For SiGeO4 (I-4), a shear modulus of 16.5 GPa is targeted, with a tolerance of 0.4 GPa. The share of O replaced by S is varied, and each setting is calculated with MACE-MPA-0 in MACE 0.3.16. The calculations are available only at the following settings: 25, 50, 75 and 100 %.

A first calculation is made at 100 %. It yields 15.5 GPa. The first run was made at an extreme setting. Its result was too low. This left only the settings on one side as candidates. The next choice was 75 %, which gave 16.4 GPa. With this result, the target of 16.5 GPa is met within the tolerance. The search is complete.